Tuning the band gap of ZnSn3O4 (P4mm) by pressure

To find the pressure at which the band gap of ZnSn3O4 (P4mm) comes to 0.8 eV within 0.1 eV, we ran LDA calculations in CP2K 2026.2. The crystal structures had been relaxed with r2SCAN+rVV10 before these calculations. Only the settings 0, 1.5, 3, 4.5 and 6 GPa were available for the runs.

Starting at 4.5 GPa, we obtained 0.4 eV. The value fell short of the target. To find the direction, we added a run at 1.5 GPa and obtained 0.8 eV. With that, the target was met and the search was closed.